The question was at which biaxial strain in the (100) plane the mean nearest-neighbour distance of Li2SiO3 (Cmc2_1) comes to 1.702 Å, within 0.001 Å. We answered it with LDA calculations in VASP 6.6.1. The accessible settings are restricted to -2.4, -1.6, -0.8 and 0 %.

At -0.8 %, the first calculation gave 1.705 Å.

So far the result is too high. It is known that stretching a crystal usually moves its atoms apart. The search therefore moves to -2.4 %. There the value is 1.699 Å.

A linear estimate from the last two runs places the target near -1.60 %. We used the nearest available setting, -1.6 %, and obtained 1.702 Å.

This lies within the tolerance of the target value. No further runs are needed.